**Finding the strain along [0001] under uniaxial stress at which ZnCdO2 (R3m) reaches the wanted minimum direct gap**

Goal: the strain along [0001] under uniaxial stress at which the minimum direct gap of ZnCdO2 (R3m) reaches 1.702 eV, within 0.004 eV. Calculations with B3LYP in VASP answer this. All calculations use structures relaxed with PBE. Runs are possible only at 0, +1, +2 and +3 %.

Run 1 at +3 % gives 1.622 eV. Result of the first run: too low, at the end of the range of settings. The search therefore continues on the one remaining side, with +1 %, which gives 1.683 eV. A straight line through the last two results meets the target at about +0.4 %, so we run at the nearest available setting, 0 %, and get 1.704 eV. This is close enough to the target, and the search ends after three runs.